# Adjusting the strain along [010] under uniaxial stress to obtain a given band gap in Y4AsClO4 (P2/m)

At which strain along [010] under uniaxial stress does the band gap of Y4AsClO4 (P2/m) come to 2.44 eV, within 0.01 eV? I answered this with calculations using PBE0@PBE in GPAW 26.7.0. All calculations used structures that had previously been relaxed with r2SCAN. Only -1, -0.5, 0, +0.5 and +1 % can be used as settings.

At 0 %, the first calculation yields 2.51 eV. The value is too high. Since one run alone does not indicate the direction, I tried -0.5 % next and obtained 2.47 eV. Drawing a straight line through the two most recent results puts the target at roughly -0.88 %. The nearest setting I can use is -1 %. It gives 2.42 eV. The neighbouring settings -1 % and -0.5 % give results on either side of the target of 2.44 eV, and no setting between them is available. Neither result lies within the tolerance. The closest is -1 %, with 2.42 eV, and a straight line through both results meets the target near -0.80 %.

All runs discussed above are listed in the table that follows, from first to last.

```
strain (%)  band gap (eV)
0                    2.51
-0.5                 2.47
-1                   2.42
```